### Tuning the ionisation energy of AlIn2N3 (Imm2) by thickness of a film with (010) faces

For AlIn2N3 (Imm2), we look for the thickness of a film with (010) faces that gives an ionisation energy of 5.048 eV within 0.002 eV, using revTPSS calculations in VASP 6.6.1. The crystal structures stem from an earlier relaxation with PBEsol. The setup permits runs at 5.1, 10.2, 15.2 and 20.3 Å. No intermediate or further settings enter the calculation.

We begin with a run at 5.1 Å. It gives 4.621 eV. The first run uses the outermost setting and returns a value that is too low, so every remaining candidate lies on one side of it. The next run uses 10.2 Å and gives 5.025 eV.

The last step goes the right way but not far enough, so we continue to 15.2 Å. It gives 5.042 eV. We keep the direction and extend it to 20.3 Å. The result is 5.048 eV. With this result inside the tolerance around the target of 5.048 eV, the search concludes after four runs.

The following table records each run in the sequence in which it takes place.

```
thickness (Å)  ionisation energy (eV)
5.1                             4.621
10.2                            5.025
15.2                            5.042
20.3                            5.048
```